For MgSe (rock salt), the share of Mg replaced by Zn is sought that gives a density of 4.65 g/cm³ to within 0.10 g/cm³. Each setting is evaluated with PET-OMat-S in UPET. Because the runs were restricted to 0, 25, 50, 75 and 100 %, intermediate settings are not considered here.

Starting at 100 %, the calculation returns 6.15 g/cm³. Because the opening run at the extreme end of the range already produced a value above the target, the search could move in one direction only. At 75 % the result was 5.62 g/cm³. According to a linear estimate from the last two runs, the target lies at about 29 %. A run at the nearest available setting, 25 %, gives 4.58 g/cm³. Since the target of 4.65 g/cm³ is met within the tolerance, the search stops here.